At which pressure does the density of Ga4As3P (Pm) reach 5.238 g/cm³, within 0.007 g/cm³? Calculations with PET-OMAD-S+D3(BJ) in UPET 0.3.1 answer this. The available settings are 0, 0.5, 1, 1.5 and 2 GPa, and no others can be run.

A first run at 1.5 GPa gives 5.303 g/cm³.

So far the result is too high. It is known that pressure raises the density. This points to 0.5 GPa as the next setting, which gives 5.238 g/cm³. That lies within the tolerance around the target of 5.238 g/cm³. The search stops here.